The aim here is an electron affinity of 6.619 eV for MoO3 (single layer), accurate to 0.009 eV, and the setting to vary is the biaxial strain in its plane. All runs use PBE in SIESTA. It is worth stating the constraint explicitly: the only settings available for runs are 0, +0.75, +1.5 and +2.25 %.

A first run at +1.5 % yields 6.485 eV. The value is below the target. With a single point the direction is not yet known, so a second run follows at +2.25 %. It gives 6.438 eV.

A straight line through the last two runs reaches the target at about -0.64 %. The nearest available setting is 0 %, and it gives 6.622 eV. This is within the tolerance, and the search is complete after three runs.